Data on Rb2NiF6 (Fm-3m): density versus biaxial strain in the (001) plane

At which biaxial strain in the (001) plane does the density of Rb2NiF6 (Fm-3m) come to 3.880 g/cm³, within 0.006 g/cm³? The question was answered with PBEsol calculations carried out in SIESTA. Runs are available at 0, +1, +2 and +3 % and at no other settings, which means the setting in question can only be one of these.

The search begins at 0 %, where the result is 3.919 g/cm³.

It is known that stretching a crystal usually lowers its density. With the current value too high, this pointed the search toward +1 %, and the run there gave 3.882 g/cm³.

This satisfies the tolerance, and the search is complete.